The question is at which share of Se replaced by S the band gap of Sb2Se3 (Pnma) reaches 0.76 eV, within 0.02 eV. Calculations with PBE+D3(BJ) in GPAW 26.7.0 answer it. No settings other than 0, 16.7, 50, 75 and 100 % were accessible to the calculations.

The search starts at 100 %, which gives 1.19 eV. The value from the first run, made at an extreme setting, exceeds the target. With the search thus confined to one side, 75 % follows and gives 0.99 eV. A linear estimate from the last two runs puts the target near 46 %. The closest setting available is 50 %, which gives 0.91 eV. Drawn through the last two runs, a straight line meets the target at about 3 %. The next run is at 0 %, the nearest setting, and gives 0.77 eV. This meets the target: at 0 % the value is 0.77 eV, after four runs in all.

The table below summarizes every run, arranged in the sequence in which it was performed.

| share replaced (%) | band gap (eV) |
|---|---|
| 100 | 1.19 |
| 75 | 0.99 |
| 50 | 0.91 |
| 0 | 0.77 |